I looked for a crystal among 12 crystals that contain vanadium whose volume per atom is 10.842 Å³, allowing 0.200 Å³ either way, using HSE06 in the unnamed code on one candidate at a time. Each candidate is listed with its mean atomic mass, known beforehand.

```
candidate          mean atomic mass (u)
VMo7 (P4/mmm)                     90.32
TiVC2 (R-3m)                      30.71
HfTaVC3 (Imm2)                    74.40
HfNbV2N4 (P4/mmm)                 53.66
TaVC2 (R-3m)                      63.98
V2AlN (P6_3/mmc)                  35.72
VB2 (P6/mmm)                      24.19
VMoC (P2/m)                       52.97
VRuGe (P-6m2)                     74.88
ZrTiVN3 (Imm2)                    38.68
VW2 (I4/mmm)                     139.54
Zr2VC3 (P-3m1)                    44.90
```

Among crystals that contain vanadium, a higher mean atomic mass has mostly gone with a larger volume per atom in earlier results, so I let that guide which candidate to try. I start with HfNbV2N4, which gives 10.310 Å³. That is too low, so I take a crystal with a higher mean atomic mass: TaVC2, with 63.98 u. It gives 9.900 Å³. With TaVC2 the value went the wrong way, contrary to the rule of thumb. The mean atomic mass alone does not decide it, and I go on. To bring the value up I go to a higher mean atomic mass: VRuGe at 74.88 u gives 13.724 Å³. Drawing a straight line through the two most recent results, the target corresponds to a mean atomic mass of roughly 66.67 u. Of the candidates left, HfTaVC3 (74.40 u) is nearest, and its result is 10.752 Å³. The result for HfTaVC3 is 10.752 Å³, which meets the target. In total I made four runs.